The target is an ionisation energy of 6.249 eV for MgGeP2 (Pna2_1), with a tolerance of 0.020 eV, and the setting to be varied is the thickness of a film with (010) faces. The calculations are done with HSE06 in VASP. The crystal structures were not relaxed with the method used for the properties but, in a preceding step, with r2SCAN. Only the settings 4.1, 8.2, 12.2 and 16.3 Å are available for the runs.

The initial run is made at 16.3 Å and gives 5.895 eV. The search began at one of the two extreme settings, and the value obtained there was too low. This leaves only the settings on a single side as options, and 12.2 Å was run next. It gave 5.957 eV. The direction of the last step was right, but its size was not sufficient. At 8.2 Å, further along, the calculation gives 5.976 eV. This moved towards the target without reaching it. Continuing in the same direction, a run at 4.1 Å gives 6.252 eV. The value now agrees with the target of 6.249 eV within the tolerance, and the search is complete after four runs.